Which of 10 crystals of three elements has a volume per atom of 10.83 Å³, within 0.70 Å³? We calculate the volume per atom with r2SCAN in VASP, one candidate at a time. We do not need to calculate the mean atomic mass. It is known for all candidates:

| candidate | structure | mean atomic mass (u) |
|---|---|---|
| NaMgBr3 | cubic perovskite | 57 |
| ZrTiN2 | R-3m | 42 |
| KBaI3 | cubic perovskite | 111 |
| FeBrO | Pmmn | 51 |
| KScSe2 | P4/nmm | 60 |
| Ga4AsP3 | Amm2 | 56 |
| Y2CoS4 | spinel | 52 |
| LiNbO3 | R-3c | 30 |
| Ga4As3P | P-43m | 67 |
| CdSb2C | I-42d | 92 |

Earlier results give us a rule of thumb for crystals of three elements. When the mean atomic mass is higher, the volume per atom is mostly larger too. This guides which candidate we try.

Our first calculation is for NaMgBr3. It gives 29.25 Å³. The result is too high. We move to a lower mean atomic mass and take LiNbO3 (30 u). It gives 10.60 Å³. So the search ends here, after two runs. This is the crystal we wanted.